Here is our question. At which biaxial strain in the (0001) plane does the mean nearest-neighbour distance of La2SO2 (P-3m1) reach 2.533 Å, within 0.002 Å? We answer it with MACE-MPA-0 calculations in MACE. Keep in mind that only a few settings are available. They are -0.75, 0, +0.75 and +1.5 %.

The first run is at 0 %. It gives 2.540 Å.

The result is above the target. We do not yet know the direction to move. We try +0.75 % and get 2.528 Å. Between 0 % and +0.75 % there are no more settings to try. The target of 2.533 Å sits between their two results. Both results fall outside the tolerance. We report +0.75 % as the closest, with 2.528 Å. A straight line through both results meets the target near +0.44 %.